In this section I look for the biaxial strain in the (001) plane that brings the volume per atom of Zn3CdTeSeS2 (Cm) to 24.351 Å³, within 0.020 Å³, with calculations done in LAMMPS at the Stillinger-Weber level. Only the settings 0, +0.5, +1 and +1.5 % were available for the runs.

A first run was made at +1 % and gave 24.223 Å³.
Physics gives a clear hint here: stretching a crystal usually gives it more volume. With the value too low, the next setting to try was +1.5 %, and it produced 24.356 Å³.
With 24.356 Å³ at +1.5 %, the target of 24.351 Å³ is met, and the search was completed in two runs.